# Searching silicon-doped crystals for a chosen substitution energy

Our target is a substitution energy of 2.014 eV, with a tolerance of 0.200 eV, somewhere among 12 silicon-doped crystals. We calculate the candidates one by one with PBE in VASP 6.6.1. Earlier calculations have already provided the change in volume per atom of these candidates. They are listed here.

| candidate | crystal structure | defect | change in volume (%) |
|---|---|---|---|
| AlIn5Sb4As2 | P3m1 | Si-doped, cell of 48 atoms | -1.2 |
| AlIn3O6 | R3 | Si-doped, cell of 40 atoms | 0.3 |
| GaAl3As4 | Pm | Si-doped, cell of 32 atoms | -0.1 |
| Li4Ga2PdPt | R3m | Si-doped, cell of 32 atoms | -1.1 |
| LiBe2GePb | P4/nmm | Si-doped, cell of 30 atoms | -1.0 |
| GaInAs2 | R3m | Si-doped, cell of 28 atoms | 0.4 |
| BN | zinc blende | Si-doped, cell of 54 atoms | 2.3 |
| Ga4AsP3 | R-3m | Si-doped, cell of 32 atoms | -0.5 |
| AlGa2AsP2 | P3m1 | Si-doped, cell of 24 atoms | 1.0 |
| GaNi | CsCl type | Si-doped, cell of 32 atoms | -0.5 |
| Al2GaN3 | Cm | Si-doped, cell of 24 atoms | 0.7 |
| YSc4N5 | R-3m | Si-doped, cell of 30 atoms | 4.4 |

In earlier results for silicon-doped crystals, the substitution energy has mostly been higher where the change in volume per atom is larger, so the change in volume per atom serves as a guide for picking candidates.

Our first calculation, for Si-doped GaNi, gives a substitution energy of -0.035 eV. That is too low, so the next candidate has a larger change in volume per atom: Si-doped AlGa2AsP2, with 1.0 %. It gives 2.146 eV. This is the crystal the search was looking for.